Calculations with Quantum ESPRESSO 7.5 at the PBE level were used to find the pressure for which the lattice parameter a of Ta2NbCo9 (P4/mmm) lies within 0.01 Å of 3.57 Å. I could run the calculations only at the following settings: 0, 5, 10 and 15 GPa.

A first run at 0 GPa resulted in 3.63 Å. It is known that pressure usually shortens the lattice parameters. Because the current value was too high, this pointed to 10 GPa as the next setting, and the run there gave 3.59 Å. According to a linear estimate, the target lies at about 15.0 GPa. The run at 15 GPa, as close to this as the settings allow, gave 3.57 Å. Since this value lies within the tolerance, no further runs were needed, and the search took three runs in total.